Biaxial strain in the (0001) plane and the volume per atom of BiSbTeSe2 (R3m)

Calculations with PBE+D3(BJ) in VASP show at which biaxial strain in the (0001) plane the volume per atom of BiSbTeSe2 (R3m) comes to 28.867 Å³, within 0.050 Å³. The available settings are -1.2, 0, +1.2 and +2.4 %. No others can be used.

At −1.2 %, the first run yields 28.570 Å³.

The value so far is too low. It is known that stretching a crystal usually gives it more volume. The next run therefore used 0 % and gave 28.885 Å³.

The target of 28.867 Å³ is reached at 0 %, with 28.885 Å³.